The question here is simple: which biaxial strain in the (001) plane gives AlGaO3 (Cm) a band gap of 5.31 eV, to within 0.01 eV? We answer it step by step with mBJ calculations in VASP. A separate method, PBEsol, was used to relax the crystal structures before these calculations were run. Runs are possible at 0, +0.75, +1.5 and +2.25 %, and at no other settings in between or beyond these.

We begin at +0.75 %, which gives 5.24 eV. We are below the target, and we cannot tell from one result which way to go. A run at +2.25 % gives 5.07 eV.

Fitting a straight line to the last two runs puts the target at about +0.13 %. Running at the nearest available setting, 0 %, we obtain 5.31 eV. That falls within the tolerance, and the search is complete.